## Searching among crystals of two elements for a given minimum direct gap

The search concerns 15 crystals of two elements, and the goal is a minimum direct gap of 7.967 eV, within 0.300 eV. With G0W0@PBEsol in VASP, the candidates are calculated one at a time. The structures used here are those obtained from a preceding relaxation with PBE+D3(BJ).

Already available for all candidates is the mean atomic mass, listed in the following table.

\begin{tabular}{lrr}
\hline
candidate & structure & mean atomic mass (u) \\
\hline
GaSe & R3m & 74 \\
ZrO2 & CdI2 type & 41 \\
MoS2 & R3m & 53 \\
SnO2 & CdI2 type & 50 \\
HfS2 & Pa-3 & 81 \\
CuBr & wurtzite & 72 \\
BiF5 & I4/m & 51 \\
NbF5 & I4/m & 31 \\
InS & P-6m2 & 73 \\
GaS & R3m & 51 \\
AsF5 & I4/m & 28 \\
Bi2Se3 & R-3m & 131 \\
AuBr & I4\_1/amd & 138 \\
MoSe2 & R3m & 85 \\
CuBr & P6\_3/mmc & 72 \\
\hline
\end{tabular}

For crystals of two elements, earlier results link a higher mean atomic mass to a smaller minimum direct gap in most cases. The choice of the next candidate follows this rule.

We begin with ZrO2, which gives 6.229 eV. Being too low, the value points to a lower mean atomic mass. Accordingly, AsF5 (28 u) is calculated next, giving 8.266 eV. Here the target of 7.967 eV is met, and the crystal in question has been found after two runs.